## Control of the uniaxial stress of RuO2 (rutile) by strain along [001] under uniaxial stress

The aim was to find the strain along [001] under uniaxial stress that brings the uniaxial stress of RuO2 (rutile) to 3.849 GPa, within 0.400 GPa. The calculations used optB88-vdW in SIESTA. No setting other than -1, -0.5, +0.5 and +1 % is accessible to the calculations.

The starting point was -0.5 %, which gave -1.899 GPa.

So far the result is too low. It is known that more stretching needs more tensile stress. The search therefore moves to +1 %. There the value is 3.815 GPa. This lies within the tolerance of the target value. No further runs are needed.